**Tuning the ionisation energy of Bi2TeSe2 (single layer) by share of Bi replaced by Sb**

This entry seeks the share of Bi replaced by Sb at which Bi2TeSe2 (single layer) has an ionisation energy of 5.600 eV. A deviation of 0.010 eV is accepted. The runs use PBEsol in VASP. Before these calculations, all structures were relaxed with PBE. Each run must use one of the settings 0, 33.3, 50, 83.3 and 100 %.

Run one is at 100 %. It gives 5.571 eV. The opening run used the extreme setting at one end. Its value lay below the target. The remaining candidates all lie on one side of it. Of these, 83.3 % comes next. It yields 5.603 eV. This lies within the tolerance, and the search ends.